Question: which of 10 crystals of space group P-31m that contain oxygen has a lattice parameter a of 4.68 Å, within 0.02 Å? The lattice parameter a is calculated for one candidate at a time with PET-OMAD-S in UPET 0.3.1. The table gives the known mean atomic mass of each candidate.

```
candidate,mean atomic mass (u)
CaAs2O6,31.77
CaTa2O6,55.33
Nb2PbO6,54.33
AlGaIn2O4,48.79
CaW2O6,55.97
MgW2O6,54.22
CdAs2O6,39.81
Ta2PbO6,73.90
GaSiO3,29.16
SrSb2O6,47.46
```

Earlier results for crystals of space group P-31m that contain oxygen show that a higher mean atomic mass mostly goes with a larger lattice parameter a. This guides the choice of the next candidate.

Run 1: Nb2PbO6. Result 5.31 Å. Since the value is above the target, GaSiO3 follows, with its lower mean atomic mass of 29.16 u. It gives 4.67 Å. This crystal meets the target within tolerance, found after two runs. End of search.